Here I looked for the biaxial strain in the (001) plane that gives Ti2Ag (I4/mmm) a density of states near the Fermi level of 0.81 states/eV per atom, allowing a deviation of 0.01 states/eV per atom. All runs used rev-vdW-DF2 in CP2K. Since the calculations can only be done at -1, 0, +1 and +2 %, the question really comes down to which of these settings gets closest.

I started at 0 %, which gives 0.75 states/eV per atom. Since the result falls short and one run says nothing about the direction, the next step is simply a test at +2 %. That gives 0.61 states/eV per atom. A straight line through the last two runs reaches the target at about −0.9 %. The nearest setting available is −1 %, which gives 0.81 states/eV per atom. That is within the tolerance, so the search stops here.